Out of 13 crystals that contain aluminium, we wanted the one whose band gap is 2.3 eV, give or take 0.2 eV. Each candidate was calculated in turn with PBE, using Quantum ESPRESSO. Before these calculations, the structures were relaxed with LDA, which is a different method from the one used for the values here.

The mean atomic mass of every candidate was known beforehand. Here it is:

```
candidate,mean atomic mass (u)
Al5Co2 (C2/m),36
AlGaIn2O6 (R3),42
TaAlSn2O6 (P4/mmm),54
ScAlO3 (R-3),24
Al2O3 (R-3c),20
AlIn2AsP2 (P-3m1),66
ScAlGa2In2N6 (P1),44
Al3InN4 (Pm-3m),31
Y3Al5N8 (Cmm2),32
Ga3AlN4 (Cm),37
Sc2AlGaO6 (R3),28
Ti2TaAl3 (P4/mmm),60
LaAlO3 (R-3c),43
```

A helpful pattern from earlier work on crystals that contain aluminium is that those with a higher mean atomic mass mostly have a smaller band gap. We can use that to decide which candidate to try.

1. For the first run I took ScAlGa2In2N6, and the result is 2.0 eV.
2. That is too low, so the next candidate should have a lower mean atomic mass: AlGaIn2O6, with a mean atomic mass of 42 u. It gives 2.4 eV.

That is close enough to 2.3 eV, so the search stops with this crystal.